We look for a crystal with a Fermi velocity of 3.6 ×10⁵ m/s, give or take 0.2 ×10⁵ m/s, among 13 crystals of the Cu3Au type. Each candidate is calculated in turn with PW91 in FLEUR MaX-R8.1. Structural relaxation was done beforehand with PBEsol.

The mean atomic mass is known beforehand for all candidates and is given in the following table.

```
candidate  mean atomic mass (u)
ZnPt3                    162.66
CuAu3                    163.61
Ni3Pt                     92.79
Ru3Ge                     93.96
Fe3Ni                     56.56
AgRu3                    102.77
PdRu3                    102.41
AgW3                     164.85
Pt3Sn                    175.99
TaCo3                     89.44
AgMo3                     98.93
Sc3Zn                     50.06
InPt3                    175.01
```

For crystals of the Cu3Au type, earlier calculations show that the Fermi velocity is mostly higher where the mean atomic mass is higher. We made use of this trend when choosing candidates. We start with Ru3Ge, which gives 2.5 ×10⁵ m/s. The result is below the target. We therefore pick AgRu3, whose mean atomic mass is higher at 102.77 u, and obtain 3.5 ×10⁵ m/s. This is the crystal we were looking for, so the search ends here.